**Finding the biaxial strain in the (0001) plane at which Re (hcp) reaches a target density of states near the Fermi level**

The density of states near the Fermi level of Re (hcp) depends on the biaxial strain in the (0001) plane. Using LDA in Quantum ESPRESSO, we search for the setting that brings it to 0.835 states/eV per atom, within 0.008 states/eV per atom. Each run must use one of the following settings: -0.75, 0, +0.75 and +1.5 %.

A first calculation is made at 0 %. The result is 0.771 states/eV per atom. This lies below the target. A second run at -0.75 % is needed to establish the direction, and it gives 0.745 states/eV per atom. According to a straight line through the last two points, the target lies at roughly +1.85 %. At +1.5 %, the nearest available setting, the value is 0.853 states/eV per atom. Between 0 % and +1.5 % the value passes the target. The setting +0.75 % in this interval is tried next and yields 0.811 states/eV per atom. The search ends without a setting that meets the tolerance. Between the neighbouring settings +0.75 % and +1.5 % the result passes the target of 0.835 states/eV per atom, yet both results lie outside the tolerance. The best available is +1.5 %, which gives 0.853 states/eV per atom, and a straight-line estimate puts the target at about +1.18 %.